The target is a mean nearest-neighbour distance of 2.4156 Å for ThO2 (fluorite), within 0.0020 Å. The setting to vary is the biaxial strain in the (001) plane. Each run uses r2SCAN in the unnamed code. Runs are possible only at -2, -1, 0, +1 and +2 %.

Start at 0 %. The result is 2.4256 Å. The result is too high. Recall that stretching a crystal usually moves its atoms apart. We therefore try -2 % and get 2.4040 Å. Draw a straight line through the last two results. It meets the target near -0.9 %. So the next run is at -1 %, which gives 2.4146 Å. This is within the tolerance. The search ends.